Which pressure gives PbTe (CsCl type) the volume per atom we want

Here's the question. At what pressure does the volume per atom of PbTe (CsCl type) reach 29.725 Å³, within 0.100 Å³? We answer it with PET-MAD-S 1.6 calculations in UPET 0.3.1. The choices are 0, 1.5, 3 and 4.5 GPa. Those are the only settings we can run.

The first run is at 0 GPa, and it gives 31.855 Å³. So far the value is too high. We know that pressure lowers the volume per atom. So the next setting is 1.5 GPa. It gives 30.721 Å³. Draw a straight line through the last two runs. It hits the target at about 2.8 GPa. The nearest setting we can use is 3 GPa. There we get 29.700 Å³. That is close enough to 29.725 Å³. The search is done after three runs.